The task is to pick out, from 10 crystals of four elements, one with a formation energy of -0.6530 eV/atom within 0.0400 eV/atom. The candidates are calculated singly with PBEsol in VASP.

For guidance we have the mean atomic mass of all candidates, as follows:

<table>
<tr><th>candidate</th><th>mean atomic mass (u)</th></tr>
<tr><td>Ti2TaC2N (I4mm)</td><td>52.45</td></tr>
<tr><td>CaZnNiP2 (I-4m2)</td><td>45.22</td></tr>
<tr><td>YScGaN3 (Cmmm)</td><td>40.93</td></tr>
<tr><td>Al2In2As3P (Amm2)</td><td>67.42</td></tr>
<tr><td>HfVSiGe (Pmm2)</td><td>82.54</td></tr>
<tr><td>InCuAgRu (Pmmm)</td><td>96.83</td></tr>
<tr><td>SrCa5Nb2O8 (I4/mmm)</td><td>37.61</td></tr>
<tr><td>Y4Sb2AsP (P2/m)</td><td>88.13</td></tr>
<tr><td>AlGa2As2P (Pm)</td><td>57.87</td></tr>
<tr><td>PdPtSiGe (Pmc2_1)</td><td>100.55</td></tr>
</table>

In earlier results for crystals of four elements, those with a higher mean atomic mass have tended to show a higher formation energy, and we use that to choose the next candidate. The search opens with PdPtSiGe. Its formation energy is -0.5897 eV/atom. The value is too high, so we went for InCuAgRu, which has a lower mean atomic mass of 96.83 u. It gives 0.1653 eV/atom. The rule of thumb did not hold for InCuAgRu, whose result is further from the target. Other factors besides the mean atomic mass play a part, so we keep going. To bring the value down to the target, we chose a crystal with a lower mean atomic mass, namely Al2In2As3P at 67.42 u. The result is -0.3160 eV/atom. Going by a linear estimate from the last two results, the target lies at a mean atomic mass of about 46.83 u. The best match left is CaZnNiP2 at 45.22 u, giving -0.6508 eV/atom. So this is the crystal we were looking for, and the search ends after four runs.